## Films with (110) faces screened for a wanted electron affinity

Which of 8 films with (110) faces has an electron affinity of 4.38 eV, within 0.09 eV? We calculated the electron affinity with PBEsol in CP2K 2026.2, one candidate at a time. The structures used here had been relaxed with PBE. Earlier calculations provide the band gap for all candidates. The table lists them.

\begin{tabular}{lrrr}
\hline
candidate & crystal structure & film & band gap (eV) \\
\hline
AgBiO2(110) & Pmc2\_1 & 10.6 Å & 1.472 \\
CsH(110) & CsCl type & 5.4 Å & 2.250 \\
AgIO4(110) & I-42m & 14.7 Å & 0.352 \\
InP(110) & zinc blende & 6.3 Å & 0.661 \\
SiO2(110) & C222\_1 & 13.1 Å & 1.488 \\
BN(110) & zinc blende & 7.7 Å & 2.342 \\
LiInTe2(110) & I-42d & 9.2 Å & 1.614 \\
In2AsP(110) & I-42d & 12.9 Å & 0.679 \\
\hline
\end{tabular}

Among films with (110) faces, a larger band gap mostly goes with a smaller electron affinity, according to earlier results. This trend guided the search.

The first candidate is CsH(110). Its electron affinity is 0.57 eV. The result falls short of the target. InP(110), with its smaller band gap of 0.661 eV, gives 4.71 eV. A straight line through the last two results points to a band gap near 0.788 eV. The nearest candidate left is In2AsP(110) (0.679 eV), and it gives 4.28 eV. The search ended without a match. From the results so far and the search rule, the wanted crystal should have a band gap between 0.661 eV and 0.679 eV. None of the untried candidates lies in this range. The closest result was that of In2AsP(110), with 4.28 eV.